**Which biaxial strain in the (001) plane gives SiGe2SnO8 (P-1) the wanted band gap**

Runs with HSE06@PBE in GPAW determine at which biaxial strain in the (001) plane the band gap of SiGe2SnO8 (P-1) equals 3.78 eV, within 0.01 eV. The crystal structures come from a prior relaxation with r2SCAN. Only the settings -0.5, 0, +0.5 and +1 % are available for runs.

Starting at +0.5 %, the calculation gives 3.70 eV.

To find the direction after a result below the target, we run at 0 % and obtain 3.78 eV. With the result inside the tolerance around the target of 3.78 eV, the search finishes after two runs.